# Finding the strain along a shortest lattice vector under uniaxial stress that gives SnSb2Te2Se2 (single layer) a chosen film height

For SnSb2Te2Se2 (single layer), the film height depends on the strain along a shortest lattice vector under uniaxial stress. The search seeks a film height of 11.144 Å, within 0.008 Å. The calculations use GPAW with r2SCAN. Runs can be made at 0, +0.8, +1.6 and +3.2 % only.

The first run, at +1.6 %, gives 11.048 Å.

This falls short of the target. A second run is needed to find the direction. At +0.8 %, the value is 11.093 Å.

A straight line through the last two runs reaches the target at about -0.11 %. The nearest available setting is 0 %. It gives 11.142 Å.

The result lies within the tolerance. No further runs were needed.